For GaN (wurtzite), we seek the share of N replaced by As that yields a lattice parameter a of 3.3104 Å to within 0.0500 Å, by means of r2SCAN calculations in VASP 6.6.1. The settings considered here are limited to 0, 33.3, 50, 83.3 and 100 %.

At 33.3 %, the first run returns 3.4512 Å.

The value so far is above the target. To establish the direction of change, a second run is made at 83.3 %, returning 3.8567 Å.

From a linear estimate through the last two points, the target should lie at roughly 16 %. At 0 %, the closest available setting, we obtain 3.1890 Å.

The target of 3.3104 Å lies between the results for the adjacent settings 0 % and 33.3 %, yet neither falls within the tolerance. The closer of the two is 0 %, at 3.1890 Å, and linear interpolation places the target at approximately 15 %.